### Locating a crystal with a set density among crystals of 5 elements

Objective: a density of 10.7 g/cm³ ± 0.2 g/cm³ among 12 crystals of 5 elements. Method: r2SCAN in the unnamed plane-wave code, one candidate per run. For guidance, the mean atomic mass of each candidate is known and tabulated here.

```
candidate,structure,mean atomic mass (u)
Na12CuAgHg2O8,Amm2,40.69
MgCu2SiSe2S2,Fmm2,50.19
Al4Ga2As3P2N,Cm,45.67
Nb3Ir3Si2GeSn,Pm,110.29
TiZnCu2Se2S2,Ama2,57.80
Sr2CaMgCu4As4,C2/m,66.12
Al2B4Sb2AsP3,Cm,42.38
SrCaZrTiO6,P-42c,36.28
BaSrHfTiO6,P4/nmm,54.73
Rb2Ag2SiGeO6,C2,48.62
TiTa2RuPb4O12,I4/mmm,76.58
Ni2Ru2Si2GeSn,Pm,70.88
```

For crystals of 5 elements, earlier results link a higher mean atomic mass to a mostly higher density. The next candidate is chosen on that basis.

First candidate: SrCaZrTiO6. Calculated density: 4.8 g/cm³.

The value falls short of the target. Next is TiTa2RuPb4O12, which has a higher mean atomic mass (76.58 u). Result: 9.9 g/cm³.

Since the result is below target, Nb3Ir3Si2GeSn is chosen for its higher mean atomic mass of 110.29 u. It gives 10.6 g/cm³.

The search ends here with this crystal. Total: three runs.